The question is at which strain along [001] under uniaxial stress the density of NiPdGe2 (P2_1/m) reaches 8.969 g/cm³, within 0.004 g/cm³. It is answered by calculations with PBEsol in the unnamed code. At settings other than -3.6, -2.4, -1.2 and 0 %, no runs could be done.

At -1.2 %, the first calculation yields 8.918 g/cm³. The current result is too low, and stretching a crystal usually lowers its density. This fixes the side on which the next setting is chosen. At -2.4 % the calculation gives 8.947 g/cm³. A straight line fitted through the two latest points meets the target near -3.3 %. The closest setting available, -3.6 %, yields 8.971 g/cm³. This result is close enough to the target of 8.969 g/cm³, so the search stops here, after three runs in total.